**Screening crystals that contain nitrogen for a target band gap**

Here the question is which crystal among 13 crystals that contain nitrogen reaches a band gap of 1.754 eV, within 0.090 eV. We calculate the band gap candidate by candidate with PBEsol in the unnamed plane-wave code.

The table below lists the mean nearest-neighbour distance of every candidate, taken from earlier calculations.

```
candidate           mean nearest-neighbour distance (Å)
Li5MoAs2N (P4/mmm)                               2.2056
Ti4Al2CN (P-3m1)                                 2.2634
Ga3SbN2 (Cmc2_1)                                 2.0933
Au2SeC2SN2 (Pm)                                  1.5198
Hf2InN (P6_3/mmc)                                2.4380
AgCSN (R3m)                                      1.5351
ScAl2InN4 (I-4)                                  1.9576
TiMoN (Imma)                                     2.0212
Mg2SiSnN4 (P2_1)                                 1.9028
Ga2C3N6 (R-3c)                                   1.3724
ZrTiVN3 (I4mm)                                   2.0527
Ga3AsN2 (P3m1)                                   2.0280
ScIn5N6 (P3m1)                                   2.1374
```

Earlier results for crystals that contain nitrogen show that those with a larger mean nearest-neighbour distance mostly have a smaller band gap, and we use this to guide the choice of candidates. We begin the search with ZrTiVN3, obtaining a band gap of 0.000 eV. Too low. A crystal with a smaller mean nearest-neighbour distance should bring us closer, so we try Au2SeC2SN2 with 1.5198 Å, which gives 1.708 eV. Au2SeC2SN2 meets the target of 1.754 eV with 1.708 eV, after two runs.